### Search over biaxial strain in the (0001) plane for a chosen volume per atom of MgSnN2 (P3m1)

This section searches for the biaxial strain in the (0001) plane at which MgSnN2 (P3m1) has a volume per atom of 14.24 Å³, within 0.03 Å³. The runs use PBE in VASP. At present, the runs are limited to -3, -2, -1 and 0 %.

A first calculation at -3 % yields 13.84 Å³. The value so far is too low. Since stretching a crystal usually gives it more volume, the next run uses -2 %, which gives 14.05 Å³.

By a linear estimate from the last two runs, the target lies at about -1.1 %. Running at -1 %, the nearest available setting, gives 14.25 Å³. Since this lies within the tolerance of the target, no further runs are needed.